The question here is at which pressure the band gap of La2AlFeO6 (Fm-3m) reaches 1.35 eV, to within 0.01 eV. We answer it with r2SCAN+rVV10 calculations in the unnamed plane-wave code. Only the settings 0, 2.5, 5 and 7.5 GPa are available for runs.

At 0 GPa, the first value obtained is 1.45 eV. With the first run at the end of the available range and its result too high, the search can only move one way. Next is 2.5 GPa, which gives 1.42 eV. A straight line through the last two runs reaches the target at about 8.3 GPa. The nearest available setting is 7.5 GPa, which gives 1.35 eV. The result lies within the tolerance, which ends the search after three runs.

Here is the full list of runs from this section, in the order they were run.

| pressure (GPa) | band gap (eV) |
|---|---|
| 0 | 1.45 |
| 2.5 | 1.42 |
| 7.5 | 1.35 |